I have 9 crystals that contain beryllium to choose from, and I want one with an effective electron mass of 0.311 mₑ within 0.020 mₑ. I compute the effective electron mass for one candidate at a time, with WC in GPAW.

Earlier calculations already provide the band gap of each candidate. I list these values here.

| candidate | band gap (eV) |
|---|---|
| Be2C (antifluorite) | 1.1 |
| MgBeC (half-Heusler) | 0.9 |
| Be3CdSe3S (R3m) | 2.5 |
| BeCdSi2As4 (I-4) | 1.0 |
| BeCd2HgTe4 (Pmm2) | 0.6 |
| BeCd2HgS4 (Pmm2) | 0.9 |
| ZnBeS2 (P3m1) | 3.0 |
| BeO (P4_2/mnm) | 6.9 |
| BeCd2HgSe4 (Pmm2) | 0.4 |

To choose the next candidate, I relied on earlier results for crystals that contain beryllium: in these, a larger band gap mostly comes with a larger effective electron mass.

1. The first candidate is BeCdSi2As4, with an effective electron mass of 0.241 mₑ.
2. The value is below the target. I therefore chose Be2C, with its larger band gap of 1.1 eV, and got 0.297 mₑ.

This is the crystal I was looking for, so the search ends after two runs.